Calculations with PBE in the unnamed plane-wave code were used to determine at which thickness of a film with (11-20) faces the minimum direct gap of Zn2SeS (P3m1) comes to 2.26 eV, within 0.03 eV. Runs are available at 4, 5.9, 7.9 and 9.9 Å and at no other settings, which means the setting in question can only be one of these.

The search begins at 9.9 Å, where the result is 2.09 eV. With the first run placed at an extreme setting and its result too low, the remaining choices all lay on one side of it. The search therefore continued with 7.9 Å, and the result there was 2.25 eV. This satisfies the tolerance, and the search is complete.